The aim here is to find the biaxial strain in the (0001) plane at which AlBN2 (P3m1) has a minimum direct gap of 4.657 eV, to within 0.040 eV. The runs were done with PBE in GPAW. Calculations are available only at the following settings: 0, +1.5, +3 and +4.5 %.

A first calculation at 0 % yields 4.853 eV.

The first run sat at one end of the available settings and its value came out too high. That leaves only the settings on one side, so the next run uses +1.5 %, which gives 4.644 eV.

That is close enough to the target of 4.657 eV, and the search ends.

An interpolation between the runs puts the point where the value equals 4.657 eV at about +1.41 %.